**Matching a wanted minimum direct gap within a set of crystals of space group Fm-3m**

Which of 11 crystals of space group Fm-3m has a minimum direct gap of 2.69 eV, within 0.30 eV? The minimum direct gap is calculated for one candidate at a time, with G0W0@PBEsol in VASP. All structures come from an earlier relaxation with r2SCAN. The mean atomic mass is known for all candidates. It is listed below.

| candidate | mean atomic mass (u) |
|---|---|
| Na3YF6 | 27.2 |
| K3Sb | 59.8 |
| Na3TlF6 | 38.7 |
| K2SnCl6 | 45.5 |
| Sr2HfTiO6 | 49.8 |
| ZrTiPb2O6 | 64.9 |
| Cs2SnF6 | 55.4 |
| K2TaNbO6 | 44.8 |
| Ba2TiSnO6 | 53.7 |
| Cs3Bi | 151.9 |
| Ba2YNbO6 | 55.2 |

For crystals of space group Fm-3m, earlier results link the mean atomic mass and the minimum direct gap. A higher mean atomic mass mostly means a smaller minimum direct gap. The choice of candidates follows this rule.

First, Ba2TiSnO6 is calculated. The result is 4.80 eV.

This is too high, so the next candidate has a higher mean atomic mass: ZrTiPb2O6, with 64.9 u. It gives 2.76 eV.

This matches the target of 2.69 eV. The search stops with this crystal.